Which of 11 crystals of three elements had a degree of spin polarisation near the Fermi level of 75.66 %, within 2.00 %? To find out, we calculated the degree of spin polarisation near the Fermi level of one candidate at a time, using revPBE in SIESTA. The mean nearest-neighbour distance of each candidate was already known from earlier calculations. We listed these values in the table below.

| candidate | structure | mean nearest-neighbour distance (Å) |
|---|---|---|
| Hf2TiMo | Heusler | 2.938 |
| NbCr3N4 | P4/mmm | 2.086 |
| TiCo2Mo | Heusler | 2.613 |
| Sr2VO4 | I4/mmm | 2.132 |
| TaCrC2 | P4/mmm | 2.179 |
| TaVO4 | Cmmm | 2.005 |
| HfCo3P2 | P6/mmm | 2.367 |
| NbVO4 | Cmmm | 2.010 |
| Mn3AlC | Pm-3m | 2.075 |
| Ni4HCl | P2/m | 1.903 |
| VWO4 | Cmmm | 1.977 |

Among crystals of three elements, a larger mean nearest-neighbour distance had mostly gone together with a lower degree of spin polarisation near the Fermi level in earlier results. This pattern helped us decide which candidate to try.

We started with Mn3AlC. Its degree of spin polarisation near the Fermi level was 35.61 %.

This was too low, so next we chose a crystal with a smaller mean nearest-neighbour distance: Ni4HCl, whose mean nearest-neighbour distance is 1.903 Å. It gave 75.31 %.

That was close enough, and we had found the crystal we were after.